We looked for a crystal with a density of 2.0 g/cm³, within 0.1 g/cm³, among 13 crystals that contain sodium. Each candidate was calculated in turn with r2SCAN in GPAW 26.7.0.

For every candidate, the mean atomic mass had been known beforehand. The values are given below.

```json
[
  {"candidate": "Na2PdI2Br4 (I4/mmm)", "mean atomic mass (u)": 80.65},
  {"candidate": "NaGaTe2 (I4/mcm)", "mean atomic mass (u)": 86.98},
  {"candidate": "Na3Sb (Fm-3m)", "mean atomic mass (u)": 47.68},
  {"candidate": "Na2PdC2 (P-3m1)", "mean atomic mass (u)": 35.28},
  {"candidate": "NaCdSb (Pnma)", "mean atomic mass (u)": 85.72},
  {"candidate": "Na3Hg (Fm-3m)", "mean atomic mass (u)": 67.39},
  {"candidate": "Na4SrSeC (P-6m2)", "mean atomic mass (u)": 38.65},
  {"candidate": "Na6ZnGe2 (C2/m)", "mean atomic mass (u)": 38.73},
  {"candidate": "NaGeNO (R3m)", "mean atomic mass (u)": 31.41},
  {"candidate": "KNa2ScF6 (Fm-3m)", "mean atomic mass (u)": 24.40},
  {"candidate": "Na4SeS (P4/mmm)", "mean atomic mass (u)": 33.83},
  {"candidate": "CsNaS (P4/nmm)", "mean atomic mass (u)": 62.65},
  {"candidate": "NaAlH4 (I4_1/a)", "mean atomic mass (u)": 9.00}
]
```

In choosing among the candidates, use was made of earlier results for crystals that contain sodium: those with a higher mean atomic mass had mostly shown a higher density. The first candidate was Na2PdC2, whose density came out at 3.3 g/cm³. This was too high, so a crystal with a lower mean atomic mass was taken next: NaAlH4, whose mean atomic mass was 9.00 u. It gave 1.3 g/cm³. A linear estimate from the last two results placed the target near a mean atomic mass of 18.20 u. The closest remaining candidate was KNa2ScF6, with 24.40 u, which gave 2.3 g/cm³. The search ended without a match. Taken together with the rule that had guided it, the results indicated that the desired crystal would have its mean atomic mass between 9.00 u and 24.40 u, yet none of the candidates still untried fell within that range. The nearest value obtained was that of KNa2ScF6, at 2.3 g/cm³.